Here the question is which crystal among 9 crystals that contain titanium reaches a volume per atom of 16.19 Å³, within 0.30 Å³. We calculate the volume per atom candidate by candidate with SevenNet-0 in SevenNet. To guide the choice, the table below lists the mean atomic mass of each candidate, which is already known.

```json
[
  {"candidate": "Ba2HfTiO6 (Fm-3m)", "mean atomic mass (u)": 60},
  {"candidate": "Ti2TaAl3 (Pmmm)", "mean atomic mass (u)": 60},
  {"candidate": "Hf2TiNbSi4 (Pm)", "mean atomic mass (u)": 76},
  {"candidate": "Ti4WN5 (Immm)", "mean atomic mass (u)": 45},
  {"candidate": "ScTiN2 (P4/mmm)", "mean atomic mass (u)": 30},
  {"candidate": "TiMo2CN2 (P-6m2)", "mean atomic mass (u)": 47},
  {"candidate": "TiSi2C3 (P6_3mc)", "mean atomic mass (u)": 23},
  {"candidate": "TiSi3O8 (P2/m)", "mean atomic mass (u)": 22},
  {"candidate": "HfTiO4 (P4/mmm)", "mean atomic mass (u)": 48}
]
```

We can guide the search with a trend seen in earlier results for crystals that contain titanium: where the mean atomic mass is higher, the volume per atom is mostly larger as well. The calculation for TiSi2C3, our first candidate, yields 11.27 Å³. Because the value is below the target, we look for a higher mean atomic mass and take HfTiO4 (48 u). Its result is 10.13 Å³. The rule of thumb fails for HfTiO4, whose result lies further from the target than before. The mean atomic mass alone does not settle the matter, and we carry on. Since we are below the target, the next candidate should have a higher mean atomic mass. We choose Hf2TiNbSi4, whose mean atomic mass is 76 u, and get 16.30 Å³. The search among the crystals is complete, since this one meets the target of 16.19 Å³.